**Worked example: which share of O replaced by Se yields the wanted lattice parameter a for LuVO4 (I4_1/a)**

The lattice parameter a of LuVO4 (I4_1/a) depends on the share of O replaced by Se. We look for the share of O replaced by Se at which it equals 5.02 Å, within 0.01 Å. All runs use SevenNet-l3i5 in SevenNet 0.13.0. The allowed settings are 0, 3.12, 6.25 and 12.5 %, and no others.

Step 1: run at 3.12 %. The value is 5.07 Å. The value exceeds the target. We do not yet know the direction of change, so a second run is made at 12.5 %. The result is 5.28 Å. The linear estimate is 0.9 %. Of the available settings, 0 % is nearest. It yields 5.02 Å. The value matches the target within the tolerance. The search is complete after three runs.